The task is to find the biaxial strain in the (001) plane at which the volume per atom of Zn3Cd3Te5S (Cm) reaches 29.23 Å³, within 0.03 Å³. PBEsol calculations in VASP provide the answer. The setup permits calculations at -1.5, -1, -0.5 and 0 % and at no other settings.

A first calculation at −1 % returns 28.86 Å³. The current result is too low, and stretching a crystal usually gives it more volume. The search therefore tries −0.5 % next and obtains 29.05 Å³. A straight line through the last two runs reaches the target at about −0.03 %. The nearest available setting is 0 %, which gives 29.24 Å³. That meets the target of 29.23 Å³ within the tolerance, and the search stops.